This search looks for the pressure at which the lattice parameter c of GaAuTe2 (R-3m) hits 19.93 Å to within 0.02 Å, using PET-OMat-S as implemented in UPET. Only 0, 1, 2 and 4 GPa are available as settings for a run.

We start at 0 GPa and get 20.04 Å. Our last value was too high, and since pressure usually shortens the lattice parameters, we know where to look next. The run at 1 GPa gives 19.92 Å. The result lies within the tolerance, and we stop the search at this point. By interpolation between the runs, 19.93 Å exactly corresponds to about 0.92 GPa.